Using PBEsol in VASP 6.6.1, the transverse speed of sound is calculated for candidates from a set of 9 crystals with the Heusler structure that contain cobalt, one after another, until one reaches 3.906 km/s within 0.050 km/s.

From earlier calculations, the mean nearest-neighbour distance is known for every candidate. The values are shown below.

| candidate | mean nearest-neighbour distance (Å) |
|---|---|
| CoRu2Sn | 2.646 |
| AlGaCo2 | 2.451 |
| Fe2CoRh | 2.503 |
| MnCo2Sb | 2.567 |
| FeCo2Si | 2.401 |
| MnCo2Ge | 2.448 |
| BeAlCo2 | 2.348 |
| Al2CoAg | 2.598 |
| MnGaCo2 | 2.439 |

The choice is guided by earlier results for crystals with the Heusler structure that contain cobalt, in which a larger mean nearest-neighbour distance was mostly accompanied by a lower transverse speed of sound.

1. The calculation for Al2CoAg, the first candidate, gives 2.630 km/s.
2. Because the last result is too low, the search moves to a crystal with a smaller mean nearest-neighbour distance, namely FeCo2Si (2.401 Å). The result is 3.276 km/s.
3. Since the result is below the target, a crystal with a smaller mean nearest-neighbour distance is chosen next. This is BeAlCo2, whose mean nearest-neighbour distance is 2.348 Å, and its result is 4.303 km/s.

The interval from 2.348 Å to 2.401 Å is where, according to the results and the guiding rule, the mean nearest-neighbour distance of the wanted crystal should lie. None of the candidates not yet computed falls inside it, and the search therefore ended without a result. Its closest approach was BeAlCo2, at 4.303 km/s.